I want to find which of 12 crystals that contain magnesium has a minimum direct gap of 3.65 eV, within 0.10 eV. I calculate the minimum direct gap one candidate at a time with r2SCAN in GPAW 26.7.0. For reference, here is the formation energy of every candidate from earlier calculations.

```
candidate           formation energy (eV/atom)
Mg3Zn3In4N8 (C2)                       -0.1361
MgZrS3 (Cm)                            -1.6747
Mg3Zn2Cd3S8 (C2/m)                     -1.0633
Mg3CdTe2S2 (Cmm2)                      -1.1484
MgVAsO6 (Cm)                           -2.1098
Mg2AlAgSe4 (I-42m)                     -1.1068
MgPbSe2 (I4/mcm)                       -0.9140
MgSc2C2 (P-6m2)                        -0.0102
MgSiO3 (Cm)                            -2.6610
Mg6TeSeO12 (R-3)                       -2.2330
Mg2Cd3Hg3S8 (P222)                     -0.8167
BaMgCl2F2 (Cm)                         -3.2367
```

In earlier results for crystals that contain magnesium, the formation energy and the minimum direct gap mostly move in opposite directions, with a higher formation energy usually meaning a smaller minimum direct gap. This guides my choice.

1. The first candidate is Mg3Zn3In4N8, and its minimum direct gap comes out as 0.30 eV.
2. The value falls short, so the next candidate is Mg6TeSeO12, with the lower formation energy of -2.2330 eV/atom. I get 3.69 eV.

I stopped here, since this crystal fits the target of 3.65 eV.